The aim here is to find the pressure that gives ZnSe (zinc blende) a volume per atom of 24.5 Å³, within 0.2 Å³. All runs use PBE, in the unnamed code. The calculations cover only the settings -2, 0, 0.3, 0.7, 3, 5, 7.5 and 10 GPa.

The first setting is 0 GPa. It gives 23.6 Å³.

The next run uses −2 GPa and gives 24.5 Å³. This choice follows from the last result, which was too low, and from the fact that pressure lowers the volume per atom. That is within the tolerance, so no further run is needed.